Calculations (PBEsol, VASP) are used to find at which biaxial strain in the (0001) plane the minimum direct gap of Sc4Al3N7 (R-3m) equals 1.63 eV, to within 0.02 eV. Calculations can be carried out at -2, -1, 0, +1 and +2 % and at no other settings.

Starting at 0 %, a value of 1.46 eV is found. Too low, but one run does not show which way to go. At -2 %, 1.27 eV is obtained. The last two runs, joined by a straight line, put the target near +1.8 %. At +2 %, the nearest available setting, 1.63 eV is obtained. The result lies within the tolerance of the target, so the search was ended after three runs.